Question: which strain along [1-100] under uniaxial stress gives SiC (R3m) a transverse strain of -0.435 %, to within 0.050 %? Runs with the unnamed code at the PBEsol level settle it. The possible settings are -3, -1.5, +1.5 and +3 %, and no others.

The first run, at -3 %, gives 0.494 %.
So far the result is too high, and a crystal that is stretched in one direction usually shrinks across it. The search therefore moves to +1.5 %, with -0.220 %.
From a straight line through the last two runs, the estimate is +2.9 %. The run at +3 %, nearest to it, gives -0.423 %.
With -0.423 % at +3 %, the target of -0.435 % is met after three runs.